To find the pressure at which TiSiPb2O6 (P4/mmm) has a lattice parameter a of 5.365 Å (within 0.004 Å), I did a series of PBE runs with VASP. The set-up only allows runs at 0, 2.5, 5 and 7.5 GPa, so I can't check any intermediate values.

A first calculation at 2.5 GPa came out at 5.374 Å. Because pressure usually shortens the lattice parameters, a value that is too high tells you which side of the range to search. I therefore went to 5 GPa and got 5.354 Å. So the search ends without a match. The target, 5.365 Å, falls between the results for the neighbouring settings 2.5 GPa and 5 GPa, and neither is within the tolerance. The closest result is 5.374 Å, for 2.5 GPa. On a straight line between the two, the target would be met at about 3.6 GPa.